Let us ask at what pressure the basal-plane Drude plasma energy of WC (WC type) equals 3.29 eV, allowing a tolerance of 0.01 eV. The answer comes from calculations with PBE, made in VASP. Calculations are available only at the following settings: 0, 4, 8 and 12 GPa.

The search starts at 4 GPa, where the calculation gives 3.19 eV. That lies below the target, but from one point we cannot yet tell the direction. A second run at 12 GPa gives 3.29 eV. This lies within the tolerance of the target, so the search ends after two runs.